You wanted to know which of the 16 crystals that contain boron has a mean nearest-neighbour distance of 2.3386 Å, within 0.0300 Å. Since the mean nearest-neighbour distance has to be calculated for one candidate at a time, I ran them one after another with SevenNet-l3i5 in SevenNet. I started from the known mean atomic mass of each candidate, listed in the table below.

| candidate | structure | mean atomic mass (u) |
|---|---|---|
| B7SbN6 | I-4m2 | 20.11 |
| LiBSe2 | P3m1 | 43.92 |
| B6PN5 | Cm | 13.82 |
| In2BN3 | P6_3mc | 47.08 |
| La4B2N3O2 | Cm | 59.21 |
| CoReB | Pnma | 85.32 |
| FeNi3B2 | Fmm2 | 42.26 |
| CoNi2RuB4 | Pm | 40.08 |
| FeCoNi2B2 | Fmm2 | 42.30 |
| AlB2Sb3 | Imm2 | 68.98 |
| GaBP2 | P3m1 | 35.62 |
| LaIn3B4O12 | R32 | 35.93 |
| CeB6 | Pm-3m | 29.28 |
| Ta2BP | R-3m | 100.92 |
| ZrRu3B2 | P6/mmm | 69.34 |
| LaRh2B2C | I4/mmm | 63.06 |

Among crystals that contain boron, a higher mean atomic mass has mostly gone with a larger mean nearest-neighbour distance in earlier results, which helped decide which candidate to try.

The first candidate was LaRh2B2C, with a mean nearest-neighbour distance of 1.9569 Å.

The value fell short, so I went on to Ta2BP, whose mean atomic mass of 100.92 u is higher. It came out at 2.3489 Å.

This is therefore the crystal the search was meant to find, reached after two runs.